### Selecting from crystals that contain nitrogen by elastic constant C44

Among 16 crystals that contain nitrogen, we look for an elastic constant C44 of 30.61 GPa, allowing a tolerance of 5.00 GPa. The elastic constant C44 is computed with MACE-MPA-0+D3(BJ) in MACE, one candidate at a time. The volume per atom of each candidate is known from earlier calculations and is listed in the following table.

```
candidate           volume per atom (Å³)
Al3GaIn2N6 (P31m)                 12.216
Zr3Si3N8 (P-6)                    13.130
Li7Cu2N3 (R-3m)                   10.497
YScAlN3 (P3m1)                    11.250
Si3Ge3N8 (R3)                     10.533
InN (wurtzite)                    15.811
Zr3Si3N8 (R3)                     11.562
Ga6As5N (P3m1)                    20.956
NaTiCuN2 (P-4m2)                  13.827
ScAlB2N4 (P-42m)                   8.765
Al4AsN3 (P-43m)                   12.602
Si5PbN8 (R-3m)                     9.423
Sc4GaN5 (R-3m)                    10.818
Y2AlIn2N5 (R-3m)                  12.462
SiGe5N8 (I-4)                     11.219
SrLi4N2 (I4_1/amd)                13.198
```

In crystals that contain nitrogen, as earlier results show, those with a larger volume per atom mostly have a lower elastic constant C44. The search is directed accordingly.

1. The first candidate is InN, with an elastic constant C44 of 48.44 GPa.
2. This is too high, so a crystal with a larger volume per atom comes next: Ga6As5N, whose volume per atom is 20.956 Å³. It gives 27.48 GPa.

The search thus ends with this crystal, which meets the target within the tolerance.